So here's the problem: of 10 crystals of space group Cc, which one has a bulk modulus of 72.0 GPa, to within 6.0 GPa? We'll compute the bulk modulus one candidate at a time, with PET-MAD-S 1.6+D3(BJ) in UPET 0.3.1.

The table below lists the formation energy for every candidate, taken from earlier calculations.

| candidate | formation energy (eV/atom) |
|---|---|
| GaInSb2 | -0.18 |
| AlAuSeS | -0.73 |
| AlCuSeS | -0.88 |
| Al3As2P | -0.63 |
| ZnCdSb3I | -0.25 |
| YGaInN3 | -0.87 |
| TaNbP2 | -1.11 |
| YAlGaN3 | -1.40 |
| Hg4Se3S | -0.25 |
| MgAg2GeTeS3 | -0.58 |

The choice is guided by earlier results for crystals of space group Cc, in which a higher formation energy mostly came with a lower bulk modulus.

Let's begin with TaNbP2. Its bulk modulus is 171.6 GPa. The result is above the target, so we pick a crystal with a higher formation energy, namely MgAg2GeTeS3 at -0.58 eV/atom, and get 47.6 GPa. The linear estimate says a formation energy of about -0.68 eV/atom. The best match left is AlAuSeS, with -0.73 eV/atom, and it comes out at 33.6 GPa. Against what the rule of thumb suggests, AlAuSeS takes us further from the target, which shows the formation energy isn't the whole story. Since that's too low, we look for a lower formation energy. For AlCuSeS the formation energy is -0.88 eV/atom, and the result is 78.0 GPa. That is within the tolerance, so this crystal is the one we were looking for, found after four runs.